Finding the biaxial strain in the (010) plane that gives ScInCu2O4 (C2/m) a specified mean nearest-neighbour distance

At which biaxial strain in the (010) plane does the mean nearest-neighbour distance of ScInCu2O4 (C2/m) come to 1.9486 Å, within 0.0020 Å? Calculations with MACE-MPA-0, carried out in MACE 0.3.16, are used to answer this. A run may be performed at each of the settings 0, +1, +2 and +3 %, but at no other setting.

At +1 %, the first calculation yields 1.9390 Å. The result so far is too low, and since stretching a crystal usually moves its atoms apart, the setting +2 % is the appropriate next step. It gives 1.9496 Å. The target is thus met within the tolerance, and the search concludes after two runs. Interpolated between the runs, the value 1.9486 Å itself lies at about +1.91 %.